The task is to find the biaxial strain in the (001) plane at which the mean nearest-neighbour distance of GeSn (zinc blende) reaches 2.634 Å, within 0.003 Å. This is determined by calculations with WC in GPAW 26.7.0. Runs are limited to -3, -1.5, 0, +1.5 and +3 %.

Run 1 at −3 % gives 2.620 Å. The current result is too low. Since stretching a crystal usually moves its atoms apart, the next run uses 0 %, on the side this indicates. It gives 2.647 Å. The linear estimate is −1.4 %. The next run is therefore at −1.5 %, and it gives 2.633 Å. The deviation from the target is within the tolerance, which ends the search.

The runs described above are listed below in the order in which they were performed.

```
strain (%),mean nearest-neighbour distance (Å)
-3,2.620
0,2.647
-1.5,2.633
```